# Search over biaxial strain in the (010) plane for a chosen volume per atom of Fe2NiPt (Cmmm)

Goal: a volume per atom of 12.700 Å³ for Fe2NiPt (Cmmm), within 0.020 Å³, by adjusting the biaxial strain in the (010) plane. All runs use MACE-MPA-0 in MACE. Calculations can be run at -3, -2, -1 and 0 %, but not at values in between or beyond these.

The first run, at 0 %, gives 12.909 Å³.

The value so far is too high. Since stretching a crystal usually gives it more volume, I moved to −1 %, which gave 12.809 Å³.

From the last two runs, a linear estimate gives roughly −2.1 %. I use −2 %, as close as the settings allow, and get 12.698 Å³.

This result is close enough to the target of 12.700 Å³, and I end the search after three runs.